# The hunt for a set Young's modulus among crystals that contain zinc

Among 15 crystals that contain zinc, the aim is one with a Young's modulus of 163.91 GPa, give or take 8.00 GPa. The Young's modulus is calculated with LDA in SIESTA 5.4.2 for one candidate after another. The table below lists the volume per atom of each candidate, taken from earlier calculations.

| candidate | structure | volume per atom (Å³) |
|---|---|---|
| MgZnSe2 | P3m1 | 24.04 |
| ZnCdSn2O4 | P4/mmm | 13.43 |
| ZnS | NiAs type | 15.78 |
| Mg2ZnCdO4 | P4/mmm | 10.29 |
| ZnGeAs2 | I-42d | 22.35 |
| ZnCd3Te2S2 | Cmm2 | 26.38 |
| ZnGaAu | half-Heusler | 17.83 |
| Zn3CuS4 | P-43m | 18.36 |
| ZnSnO3 | R32 | 11.19 |
| ZnPd | P4/mmm | 13.17 |
| ZnGa4CdO8 | F-43m | 10.71 |
| ZnAlCdAgS4 | I-4 | 20.85 |
| ZnSnAs2 | R3m | 24.82 |
| ZnRh | CsCl type | 12.77 |
| YZn | R-3m | 22.87 |

Among crystals that contain zinc, a larger volume per atom has mostly gone together with a lower Young's modulus in earlier results, and that pattern guides the search.

First up is ZnS, with a result of 76.18 GPa. Since the value is below the target, Mg2ZnCdO4 follows, its volume per atom of 10.29 Å³ being smaller. It returns 235.69 GPa. Joining the last two results with a straight line points to a volume per atom of roughly 12.76 Å³. That makes ZnRh, with 12.77 Å³, the next choice. It returns 254.81 GPa. Here ZnRh goes the wrong way, which shows that volume per atom is not the whole story. The search continues. Since the value is above the target, ZnCdSn2O4 follows, its volume per atom of 13.43 Å³ being larger. It returns 112.94 GPa. To bring the value up, a crystal with a smaller volume per atom is chosen: ZnPd, at 13.17 Å³. It gives 165.67 GPa. This is the crystal the search was looking for, found after five runs.